Matching a target minimum direct gap within crystals with the rock-salt structure

Which of these 14 crystals with the rock-salt structure reaches a minimum direct gap of 5.417 eV (within 0.200 eV)? We check one candidate after another with r2SCAN calculations in Quantum ESPRESSO. The crystal structures had been relaxed with PBE before these calculations. The table below gives the mean atomic mass of each candidate, which is known beforehand.

| candidate | mean atomic mass (u) |
|---|---|
| ScN | 29 |
| KCl | 37 |
| ZnO | 41 |
| CuCl | 49 |
| ZnS | 49 |
| AgCl | 72 |
| NaF | 21 |
| MgO | 20 |
| AlN | 20 |
| AgI | 117 |
| RbBr | 83 |
| MgS | 28 |
| NaCl | 29 |
| YN | 51 |

The choice is guided by a trend seen in earlier results for crystals with the rock-salt structure: the ones with a higher mean atomic mass mostly have a smaller minimum direct gap. The first candidate, CuCl, gives 2.399 eV. The result is below the target, so we move to a lower mean atomic mass and try MgO, at 20 u. It gives 5.287 eV. The result falls inside the tolerance, so this crystal is the one we were after.